The runs below seek the biaxial strain in the (0001) plane at which MgMoN2 (P6_3/mmc) has a minimum direct gap of 1.575 eV, within 0.010 eV. All of them were carried out with PBEsol in VASP 6.6.1. Because runs are possible only at -2, -1, 0, +1 and +2 %, any setting outside this list lies beyond what the data set can address.

The search begins at 0 %, where the result is 1.641 eV. The value is above the target. Since one run alone does not tell in which direction to go, a second one follows at -2 %, giving 1.807 eV.

Drawing a straight line through the two most recent results puts the target at about +0.8 %. The closest setting that can be used is +1 %, which gives 1.576 eV. With this the search was complete, since the result is within the tolerance.